# On the biaxial strain in the (010) plane required for a given strain normal to the plane of Ge3Se4O2 (P1)

For Ge3Se4O2 (P1), the biaxial strain in the (010) plane is sought at which the strain normal to the plane equals −1.9 % within a tolerance of 0.2 %. The calculations are done with PET-OMAD-S in UPET 0.3.1. A run may be performed at each of the settings -2.4, -1.2, +1.2 and +2.4 %, but at no other setting.

At +1.2 %, the first calculation yields −1.0 %. The current value is too high. It is known that a crystal that is stretched in a plane usually gets thinner across it, so the search continues with +2.4 %, which yields −1.9 %. This is within the tolerance, and the search ends here.